**The basal-plane Drude plasma energy of crystals of space group P-6 that contain nitrogen: locating a crystal with a wanted value**

The task is to find which of 8 crystals of space group P-6 that contain nitrogen has a basal-plane Drude plasma energy of 2.818 eV, within 0.060 eV. For this, the basal-plane Drude plasma energy of one candidate after another is calculated with r2SCAN, using the unnamed code. Before the search is started, the known values of volume per atom for the candidates are listed, taken from earlier calculations.

```
candidate  volume per atom (Å³)
Ta2WN3                     11.2
ZrTaVN3                    11.0
Ta2MoN3                    11.2
Ta2VN3                     10.7
TaNbVN3                    10.7
Ta2NbN3                    11.4
HfTaVN3                    11.0
TiTaVN3                    10.4
```

Earlier results for crystals of space group P-6 that contain nitrogen show that those with a larger volume per atom mostly have a higher basal-plane Drude plasma energy. This is used to guide the choice of the next candidate. The calculation is first made for TiTaVN3, giving 2.694 eV. This result is too low, so a crystal with a larger volume per atom is chosen next: Ta2VN3, whose volume per atom is 10.7 Å³. It gives 2.810 eV. The crystal that was sought has thus been found.